Sought: a crystal among 9 crystals of space group C2 whose band gap is 3.679 eV, within 0.100 eV. The band gap is obtained with LAK in VASP, for one candidate at a time. The crystal structures had been relaxed with PBE before these calculations. For all candidates, the mean atomic mass is known beforehand. The values are listed below.

```
candidate	mean atomic mass (u)
Pb6Te3Se2S	151
Ge3Pb2C5	69
Sn3Pb2C5	83
Si3Pb2C5	56
TeSe2	95
SiGe2SnO8	35
Zr2Hf2TiWN6	71
LaB3O6	27
Zn2CdO3	49
```

For crystals of space group C2, earlier results indicate that the band gap mostly falls as the mean atomic mass rises. Candidates were therefore chosen on this basis.

The search begins with Zr2Hf2TiWN6, which gives 0.000 eV.

A crystal with a lower mean atomic mass is required, as the last value is too low. LaB3O6, whose mean atomic mass is 27 u, yields 5.352 eV.

A straight line through the last two results puts the target at a mean atomic mass of about 41 u. Of the remaining candidates, SiGe2SnO8 comes closest with 35 u, and it gives 3.486 eV.

For the mean atomic mass, the data obtained so far and the rule guiding the search place the wanted crystal between 27 u and 35 u. No untried candidate is found in this range, and the search is therefore closed without a match. Across three runs, the result nearest to 3.679 eV was recorded for SiGe2SnO8, at 3.486 eV.